# Finding the biaxial strain in the (100) plane that gives GaIn7Sb2As6 (Pm) a chosen volume per atom

Using PBEsol in VASP 6.6.1, we look for the biaxial strain in the (100) plane that brings the volume per atom of GaIn7Sb2As6 (Pm) to 28.72 Å³, within 0.04 Å³. The runs can only be made at the following settings: -0.8, 0, +0.8 and +1.6 %.

As a starting point, we take +0.8 %. The result is 29.31 Å³. At this point the value is too high. It is known that stretching a crystal usually gives it more volume, so the search moves to -0.8 %. The result there is 28.73 Å³. Since this is close enough to 28.72 Å³, the search is complete.